At which biaxial strain in the (0001) plane does the volume per atom of CdCl2 (R-3m) reach 25.72 Å³, within 0.04 Å³? This is answered with PBE+D3(BJ) calculations in Quantum ESPRESSO. The accessible settings are limited to 0, +1, +2 and +3 %, and no intermediate values can be run.

Starting at 0 %, the result is 25.24 Å³. Because stretching a crystal usually gives it more volume, a value that is too low indicates which side to search next. The choice is +1 %, giving 25.49 Å³.

A straight line through the last two runs reaches the target at about +1.9 %. The nearest available setting is +2 %, which gives 25.73 Å³. That result lies within the tolerance, so the search stops here after three runs.